For GaP (zinc blende), the strain along [001] under uniaxial stress is varied until the mean nearest-neighbour distance lies within 0.001 Å of 2.358 Å. The mean nearest-neighbour distance at each setting is calculated with PBEsol in VASP 6.6.1. Runs are available only at 0, +1.5, +3 and +4.5 %.

The search starts at 0 %, where the value is 2.354 Å.

The last result is too low. Given that stretching a crystal usually moves its atoms apart, the search continues with +1.5 %. The result there is 2.358 Å.

This is within the tolerance, and the search ends.